## Crystals that contain zirconium screened for a given bulk modulus

The question was which of 12 crystals that contain zirconium would give a bulk modulus of 182 GPa, with a tolerance of 7 GPa. Candidates were calculated one after the other with PBEsol in the unnamed code. We started from the volume per atom of the candidates, which earlier calculations had already provided, as given below.

| candidate | structure | volume per atom (Å³) |
|---|---|---|
| ZrAl2O5 | Cmcm | 11.1 |
| ZrNbN2 | P4/nmm | 11.1 |
| ZrHfO4 | Cmmm | 12.6 |
| Zr2InC | P6_3/mmc | 17.9 |
| Zr6AlSnC2 | Fm-3m | 18.2 |
| ZrTaV2Ge2 | P4mm | 15.6 |
| ZrAg | P4/nmm | 19.4 |
| ZrHfN | Pmn2_1 | 15.4 |
| ZrTiGe | R3m | 19.6 |
| Zr2HfNbN4 | P-6m2 | 11.3 |
| ZrTi3Co4Sb4 | P-43m | 16.9 |
| ZrTaC2 | P-3m1 | 11.8 |

The choice of the next candidate followed earlier results for crystals that contain zirconium, in which a larger volume per atom was mostly accompanied by a lower bulk modulus.

The calculation for the first candidate, ZrHfO4, gave 216 GPa. The result was above the target, and we moved to a larger volume per atom with ZrTaV2Ge2 (15.6 Å³), which gave 184 GPa. That result matched 182 GPa within the tolerance, so the search stopped after two runs.